This section determines the strain along [010] under uniaxial stress that brings the volume per atom of AlBSbN (Cm) to 16.180 Å³, to within 0.007 Å³, using SevenNet-0 as implemented in SevenNet 0.13.0. Calculations are available only at the settings -2.25, -1.5, -0.75 and 0 %.

At -1.5 %, the first calculation yields 16.237 Å³.

The value so far is too high. Since stretching a crystal usually gives it more volume, the next run used -2.25 %, which gave 16.183 Å³. This is close enough to the target of 16.180 Å³, and the search stops.